I have 11 crystals that contain silver to choose from and want one with a band gap of 4.292 eV, within 0.100 eV. The band gap is calculated with GLLB-SC in GPAW, candidate by candidate. The geometries were fixed in advance by a relaxation with PBE, and these calculations used them as they were.

The mean atomic mass of each candidate is already known and is listed below.

```json
[
  {"candidate": "Na4AgCl5 (Immm)", "mean atomic mass (u)": 37.7},
  {"candidate": "YAgO2 (P6_3/mmc)", "mean atomic mass (u)": 57.2},
  {"candidate": "BaAg2SnS4 (I222)", "mean atomic mass (u)": 75.0},
  {"candidate": "LiAgF2 (I-42d)", "mean atomic mass (u)": 38.2},
  {"candidate": "K2AlAgCl6 (Fm-3m)", "mean atomic mass (u)": 42.6},
  {"candidate": "AgI (rock salt)", "mean atomic mass (u)": 117.4},
  {"candidate": "Cu3AgBr4 (P-43m)", "mean atomic mass (u)": 77.3},
  {"candidate": "Ag2O3 (Fdd2)", "mean atomic mass (u)": 52.7},
  {"candidate": "Ag2BrCl (R-3m)", "mean atomic mass (u)": 82.8},
  {"candidate": "AgNbO3 (R-3)", "mean atomic mass (u)": 49.8},
  {"candidate": "AgCl (zinc blende)", "mean atomic mass (u)": 71.7}
]
```

Among crystals that contain silver, a higher mean atomic mass mostly goes with a smaller band gap, as earlier results show. This tells me which candidate to try.

The first candidate is Ag2BrCl. Its band gap comes out as 2.042 eV.

Since the value is too low, I choose a crystal with a lower mean atomic mass, namely K2AlAgCl6 at 42.6 u. Its result is 4.438 eV.

The linear estimate from the last two results is a mean atomic mass of about 45.0 u. Among the remaining crystals, AgNbO3 with 49.8 u is nearest, and its result is 4.427 eV.

That is too high, so I turn to a crystal with a higher mean atomic mass: YAgO2, whose mean atomic mass is 57.2 u. It gives 4.266 eV.

That matches the target of 4.292 eV, and I stop after four runs.